The question here is the strain along the line at right angles to a shortest lattice vector under uniaxial stress at which WMoS4 (single layer) attains a band gap of 1.802 eV, within 0.020 eV, and it is answered by calculations with PBEsol in GPAW 26.7.0. Runs could be performed at 0, +1.5, +3 and +6 % and at no other settings.

The search begins at +3 %, which gives 1.636 eV. Too low as it stands, the result leaves the direction open, so the next run is placed at +6 %. It gives 1.359 eV. By a linear estimate from the last two runs, the target lies at about +1.2 %. At +1.5 %, the nearest setting available, the value is 1.746 eV.

Although the last step moved in the right direction, it fell short, and a run further on at 0 % gives 1.806 eV. The result falls within the tolerance, which concluded the search. By interpolation, the value would be exactly 1.802 eV at about +0.10 %.